The question is which of 9 films that contain tellurium comes within 0.1 eV of an ionisation energy of 5.7 eV. Calculations with r2SCAN in GPAW check one candidate at a time. Each candidate already has a calculated band gap. The values are these:

| candidate | crystal structure | film | band gap (eV) |
|---|---|---|---|
| Pb3TeSe2(001) | Immm | 13.2 Å | 1.2 |
| Cd3TeSeS(100) | Imm2 | 8.7 Å | 1.6 |
| GeSnSb2Te5(010) | Cm | 6.2 Å | 1.0 |
| GaCuTe2(110) | I-42d | 8.5 Å | 1.1 |
| Pb2TeS(11-20) | R-3m | 4.4 Å | 1.8 |
| Cd3Te2Se(010) | Imm2 | 6.7 Å | 1.9 |
| GaInTe2(11-20) | R-3m | 4.3 Å | 0.8 |
| Hg2TeS(11-20) | R3m | 8.8 Å | 1.0 |
| SnPbTeSe(11-20) | R3m | 6.6 Å | 0.6 |

For films that contain tellurium, earlier results link a larger band gap to a higher ionisation energy in most cases. The search uses this to pick candidates.

The first calculation treats Pb2TeS(11-20) and yields 5.0 eV. The value is too low. Next comes Cd3Te2Se(010), with a larger band gap of 1.9 eV, and it gives 5.7 eV. This is the crystal sought. The search takes two runs in all.